### Finding the pressure that sets the volume per atom of NiCu (R-3m)

Question: at which pressure does the volume per atom of NiCu (R-3m) reach 11.24 Å³, within 0.01 Å³? We answer this with PBE calculations in VASP. Runs can be done at 0, 1.5, 3 and 4.5 GPa and nowhere else. Any answer has to come from one of these settings.

The search begins at 0 GPa, with a result of 11.34 Å³. The last result is too high. The relevant physics is that pressure lowers the volume per atom. 3 GPa lies on the side this suggests. Its result is 11.15 Å³. The last two runs suggest, by a straight line, a setting of about 1.6 GPa. The closest we can use is 1.5 GPa. It gives 11.24 Å³. The result falls within the tolerance. The search is done, with three runs in total.